Target: mean nearest-neighbour distance of K2BrCl (R-3m) equal to 3.147 Å, within 0.002 Å. The biaxial strain in the (0001) plane needed is found from PBEsol calculations in Quantum ESPRESSO. No settings other than -3, -2, -1 and 0 % can be run.

A first run at -1 % gives 3.152 Å. The value so far is too high. Since stretching a crystal usually moves its atoms apart, the next setting was taken on the side this indicates: -2 %, which gave 3.143 Å. The results for the neighbouring settings -2 % and -1 % enclose the target of 3.147 Å, but neither lies within the tolerance, so no suitable setting was found. The nearer of the two is -2 %, which gave 3.143 Å. Interpolating linearly, the target is reached at about -1.6 %.